We sought, among 11 crystals of space group R3, a crystal with a band gap of 3.75 eV, within 0.10 eV. The band gap was calculated for one candidate at a time with MS2 in GPAW. The structures employed here were taken from earlier relaxations performed with r2SCAN.

For all candidates, the mean atomic mass is available beforehand, as listed below.

```
candidate,mean atomic mass (u)
Sc2GaInSe6,74.8
Sc2GaInS6,46.7
GaIn3O6,51.0
LuAlGa2Se6,81.5
Si7Ge,33.7
Ge7Sn5,91.8
ScGa3O6,35.0
ScIn3O6,48.5
Sc2GaInO6,37.0
Mg2TiGeO6,26.5
Pd4Se3S5,68.6
```

Earlier results for crystals of space group R3 show that those with a higher mean atomic mass mostly have a smaller band gap, and this trend was used to guide the choice of candidates.

Starting with Sc2GaInS6, the calculated band gap is 1.98 eV.

As the result falls short of the target, we turned to Mg2TiGeO6, whose mean atomic mass is lower (26.5 u). The calculated value is 3.70 eV.

This crystal meets the requirement, and no further candidates were examined.